The biaxial strain in the (010) plane required for Cu5AuSn2 (Amm2) to have a volume per atom of 14.690 Å³, within a tolerance of 0.007 Å³, is found through a series of PET-OMAD-S calculations in UPET. Runs can be carried out at -0.5, 0, +0.5 and +1 %, and at no other setting.

A first calculation at 0 % yields 14.736 Å³. The value obtained so far is too high. Since stretching a crystal usually gives it more volume, the next run uses -0.5 %, which gives 14.691 Å³. This value lies within the tolerance of the target, so the search stops here.